## Determination of the pressure at which FeCo6Pt7 (P4/mmm) attains a specified mean nearest-neighbour distance

The pressure at which the mean nearest-neighbour distance of FeCo6Pt7 (P4/mmm) reaches 2.606 Å, within 0.003 Å, is sought. It is determined by calculations with PET-OMat-S in UPET 0.3.1. Runs are limited to the following settings: 0, 2.5, 5 and 10 GPa.

A first calculation is made at 0 GPa, with the result 2.662 Å.

A value that is too high has been obtained up to this point. Given that pressure usually brings the atoms closer together, the next run is made at 5 GPa. The result is 2.607 Å.

With this result inside the tolerance, the search is complete after two runs.